Which pressure gives SrPbBr4 (P4/nmm) the wanted minimum direct gap

The goal is the pressure that brings the minimum direct gap of SrPbBr4 (P4/nmm) to 2.56 eV, with a tolerance of 0.03 eV. The runs use rev-vdW-DF2 in CP2K. Our setup supports runs at 0, 2, 4 and 8 GPa only.

The search begins at 2 GPa, with a result of 2.34 eV. The value lies below the target. A single run gives no direction, so we try 4 GPa next and obtain 2.18 eV. The last two runs, joined by a straight line, point to roughly -0.8 GPa. At 0 GPa, the nearest available setting, the result is 2.56 eV. This lies within the tolerance of the target, so the search ends here.